Target: a band gap of 1.64 eV for ZnCd2SeS2 (P3m1), give or take 0.01 eV. The setting to find is the pressure. Calculations are done with HSE06@PBE in GPAW. Before these calculations, the structures had been relaxed with PBEsol. The available settings are 0, 1.5, 3, 4.5 and 6 GPa. There are no runs at any other setting.

The first calculation, at 0 GPa, yields 1.57 eV. Too low at an extreme setting means the search can only move one way. The next run uses 3 GPa and returns 1.64 eV. That is within the tolerance, so the search stops here.